The question is at which biaxial strain in the (0001) plane the in-plane stress of BaCaSb4O12 (P-31m) reaches 4.684 GPa, within 0.500 GPa. Calculations with MACE-MPA-0+D3(BJ) in MACE 0.3.16 provide the answer. Calculations are available only at -1.6, -0.8, +0.8 and +1.6 %, so the search is confined to these settings.

The first calculation, at -0.8 %, gives -2.315 GPa. Because more stretching needs more tensile stress, a result that is too low points to the side of the range where +1.6 % lies, and the run at that setting gave 4.499 GPa. That result falls within the tolerance, which brought the search to an end.